The task: among 9 crystals of two elements, find one with a density of 13.411 g/cm³, within 0.500 g/cm³. Each candidate is calculated in turn with PW91 in SIESTA.

The table lists the known mean atomic mass of each candidate:

| candidate | mean atomic mass (u) |
|---|---|
| MoSi2 (P6_222) | 50.71 |
| NbP (WC type) | 61.94 |
| FePt3 (Cu3Au type) | 160.27 |
| WN (wurtzite) | 98.92 |
| SiGe (P-3m1) | 50.36 |
| FeNi (P4/mmm) | 57.27 |
| Si9Pb (I-4m2) | 46.00 |
| AgAu3 (Cu3Au type) | 174.69 |
| SiGe (wurtzite) | 50.36 |

Earlier results for crystals of two elements show a trend. Those with a higher mean atomic mass mostly have a higher density. This guides the choice.

The first candidate is NbP. Its density comes out at 6.361 g/cm³.

This falls short. A higher mean atomic mass should help, so WN is tried. Its mean atomic mass is 98.92 u, its result 13.745 g/cm³.

That is close enough to 13.411 g/cm³. The search ends after two runs.